## Finding the share of Ga replaced by Ge that gives GaP (zinc blende) a target maximum gap near the Fermi level

At which share of Ga replaced by Ge does the maximum gap near the Fermi level of GaP (zinc blende) come to 0.463 eV, within 0.010 eV? This was determined from PBEsol calculations in the unnamed plane-wave code. Runs can only be performed at the following settings: 0, 6.25, 12.5 and 25 %.

The first run, at 0 %, gives 1.458 eV. The first run was made at an extreme of the available settings, and its result was too high. Only settings on one side therefore remain, so 12.5 % was tried next. This gave 0.466 eV. The result is close enough to the target of 0.463 eV, and two runs were needed in total.